**Search among crystals that contain oxygen for a crystal with the wanted effective hole mass**

Runs with PBE in Quantum ESPRESSO are made on 13 crystals that contain oxygen, one candidate at a time, to find one with an effective hole mass of 1.8 mₑ to within 0.1 mₑ.

Values of minimum direct gap already calculated for the candidates:

| candidate | structure | minimum direct gap (eV) |
|---|---|---|
| Si3SnO8 | C2 | 3.49 |
| AlGaO3 | R3c | 3.74 |
| KClO3 | R3m | 5.19 |
| TaAlPb2O6 | Pmm2 | 1.64 |
| Cu3AgO2 | R-3m | 0.80 |
| LuScAl2O6 | P-3m1 | 4.26 |
| In2Ge2O7 | Fd-3m | 1.21 |
| LiTaO3 | R-3 | 4.48 |
| NaNb2HO6 | R3 | 2.92 |
| ZrTi2Pb3O9 | P4mm | 2.83 |
| WSi2PbO8 | Pm | 0.71 |
| Cu2Ag2SO | Cmm2 | 0.64 |
| Sr2ZrTiO6 | Fm-3m | 2.43 |

For crystals that contain oxygen, earlier data show a larger effective hole mass mostly accompanying a larger minimum direct gap. That trend informs which candidate comes next.

A first run on ZrTi2Pb3O9 returns an effective hole mass of 0.6 mₑ.

Below target, hence a candidate with a larger minimum direct gap: LiTaO3, with 4.48 eV, giving 1.8 mₑ.

That matches the target of 1.8 mₑ. Search closed after two runs.